The search covers 10 crystals that contain selenium, looking for one with a volume per atom of 24.256 Å³, within 0.400 Å³. Each candidate is calculated separately with PET-OMat-S+D3(BJ) in UPET 0.3.1. For each candidate, the table below gives its mean atomic mass, which is known beforehand.

| candidate | mean atomic mass (u) |
|---|---|
| BaSe3 (Cmcm) | 93.6 |
| Bi5SbSe6 (P3m1) | 136.7 |
| GeSn2Se5S (Cm) | 81.9 |
| W4Te3Se5 (P3m1) | 126.1 |
| ZnGaCuSe3 (Cm) | 72.6 |
| Mg2Hg2Se3S (Fmm2) | 89.8 |
| W2Mo2Se5S3 (Cm) | 87.6 |
| ZrHfSe4 (C2/m) | 97.6 |
| Bi3TeSe2 (P-3m1) | 152.1 |
| ZnCdSeS (I2_12_12_1) | 72.2 |

The search is guided by earlier results for crystals that contain selenium, in which a higher mean atomic mass usually came with a larger volume per atom.

For ZnCdSeS, the first candidate, the result is 23.790 Å³. The result lies below the target. We move to a crystal with a higher mean atomic mass, GeSn2Se5S (81.9 u), and get 24.139 Å³. This crystal meets the target, and the search stops here.